The task is to find, among 13 crystals that contain sulfur, a crystal whose band gap is 1.987 eV, within 0.080 eV. Each candidate is calculated in turn with HSE06@PBE as implemented in GPAW. Prior to these calculations, the structures were relaxed with r2SCAN. As a guide, the known values of the mean atomic mass are listed below for each candidate.

```json
[
  {"candidate": "AlAgTeS (P1)", "mean atomic mass (u)": 73.6},
  {"candidate": "K5NaS3 (P-62m)", "mean atomic mass (u)": 35.0},
  {"candidate": "In2CdS4 (Ama2)", "mean atomic mass (u)": 67.2},
  {"candidate": "CsLi3S2 (P-3m1)", "mean atomic mass (u)": 36.3},
  {"candidate": "K2SnBiAsS6 (P3)", "mean atomic mass (u)": 61.2},
  {"candidate": "Lu2CdS4 (spinel)", "mean atomic mass (u)": 84.4},
  {"candidate": "MgCd3S4 (Pm)", "mean atomic mass (u)": 61.2},
  {"candidate": "KInS2 (I4/mcm)", "mean atomic mass (u)": 54.5},
  {"candidate": "Cd3Se2S (I-4m2)", "mean atomic mass (u)": 87.9},
  {"candidate": "ZnPbS2 (P3m1)", "mean atomic mass (u)": 84.2},
  {"candidate": "SrCaS2 (P4/mmm)", "mean atomic mass (u)": 48.0},
  {"candidate": "Ag2SbPS6 (Cm)", "mean atomic mass (u)": 56.1},
  {"candidate": "SrAgHS (P4/nmm)", "mean atomic mass (u)": 57.1}
]
```

For crystals that contain sulfur, earlier results indicate that the band gap is mostly smaller when the mean atomic mass is higher. The search makes use of this.

1. The first candidate is SrAgHS, with a band gap of 2.358 eV.
2. Since the result is too high, the next candidate should have a higher mean atomic mass. We choose In2CdS4, with 67.2 u, and obtain 1.969 eV.

This crystal is therefore the one that was sought, and the search ends after two runs.